The question is at which pressure the lattice parameter c of AlBN2 (Pmm2) comes to 5.0093 Å to within 0.0007 Å. It is answered by calculations with rVV10 in the unnamed code. No setting other than 0, 1.5, 3, 4.5 and 6 GPa can be used in the runs.

An initial run at 0 GPa returns 5.0165 Å. The current result is too high. It is known that pressure usually shortens the lattice parameters, so the search moves to 1.5 GPa, where the value is 5.0129 Å. Drawing a straight line through the two latest results puts the target near 3.0 GPa, so the next run is at 3 GPa. It gives 5.0097 Å. This meets the target of 5.0093 Å within the tolerance, and the search stops here.